For 9 crystals that contain hafnium, a maximum zone-centre phonon frequency without LO shift of 258.3 cm⁻¹ is sought, within 20.0 cm⁻¹. One candidate at a time is calculated, using revPBE in SIESTA.

The mean atomic mass is already known for each candidate. It is listed below.

```
candidate            mean atomic mass (u)
HfV2 (cubic Laves)                  93.46
Hf2Au (I4/mmm)                     184.65
ZrHf3O8 (P-43m)                     62.89
HfGeO4 (Cmmm)                       52.52
HfTa2 (cubic Laves)                180.13
HfRu (CsCl type)                   139.78
SrHfP2 (R-3m)                       82.01
Zr2HfO6 (C2)                        50.77
Hf3NbO8 (I-42m)                     63.03
```

Among crystals that contain hafnium, a higher mean atomic mass has mostly been found together with a lower maximum zone-centre phonon frequency without LO shift. The choice of candidates is guided by this.

First, SrHfP2 is calculated. The result is 318.4 cm⁻¹. This is too high. So a crystal with a higher mean atomic mass is taken next: HfV2, with 93.46 u. It gives 255.0 cm⁻¹. The target of 258.3 cm⁻¹ is met by this crystal. The search stops here.